The question is: what share of Al replaced by Ga brings the volume per atom of AlInAs2 (P-4m2) to 25.473 Å³, to within 0.007 Å³? The calculations use PBEsol in GPAW 26.7.0. The available settings are 0, 25, 50, 75 and 100 %. Values between them cannot be run.

The first setting tried is 75 %, which gives 25.435 Å³. The result is too low, and one point does not give a direction. A second run at 25 % gives 25.363 Å³. Since the result moved the wrong way, we change direction and run at 100 %. The result is 25.476 Å³. This is within the tolerance, so the search ends. If we interpolate between the runs, the setting for exactly 25.473 Å³ is about 98.2 %.

For reference, the runs described so far are given below in the order of calculation.

```
share replaced (%)  volume per atom (Å³)
75                                25.435
25                                25.363
100                               25.476
```